At which biaxial strain in the (0001) plane does the net spin moment per atom of Fe5Si3 (P6_3/mcm) reach 1.04 μB, within 0.01 μB? Calculations with PBE in Quantum ESPRESSO 7.5 answer this. Runs are available only at -2, -1, 0, +1 and +2 %.

Starting at 0 % gives a value of 0.98 μB.

Since the value is too low and its trend unknown, the next run goes to +1 % and gives 1.02 μB.

Since the target was not yet reached, the search goes further to +2 %, which gives 1.04 μB.

This lies within the tolerance of the target, so the search ends.

The table below lists all runs described above, in the order in which they were made.

| strain (%) | net moment per atom (μB) |
|---|---|
| 0 | 0.98 |
| 1 | 1.02 |
| 2 | 1.04 |